Task: find the strain along [0001] under uniaxial stress at which the uniaxial stress of TiSiC2 (P3m1) reaches −0.7 GPa, within 0.2 GPa. Calculations use PBE in SIESTA. No settings other than -1, -0.5, +0.5 and +1 % can be run.

The initial calculation is made at −1 % and returns −1.5 GPa. Status: the value is too low. It is known that more stretching needs more tensile stress. Setting +0.5 % lies on the side this indicates, and its result is 0.7 GPa.

A straight line through the last two runs reaches the target at about −0.45 %. The nearest available setting, −0.5 %, gives −0.7 GPa. This agrees with the target within tolerance, which ends the search.